Finding the biaxial strain in the (010) plane that gives Zn7HgTe8 (Pm) a chosen minimum direct gap

Using LDA in SIESTA, we look for the biaxial strain in the (010) plane that brings the minimum direct gap of Zn7HgTe8 (Pm) to 0.74 eV, with a tolerance of 0.02 eV. The structures used here come from an earlier relaxation with r2SCAN. The available settings are limited to -1.5, 0, +1.5 and +3 %.

Our first try is at +3 %, which gives 0.35 eV.

The first run already used a setting at one end of the range, and its result came out too low. That leaves only the settings on one side, so the next run uses 0 %, which gives 0.73 eV. This is close enough to the target, and no further runs are needed.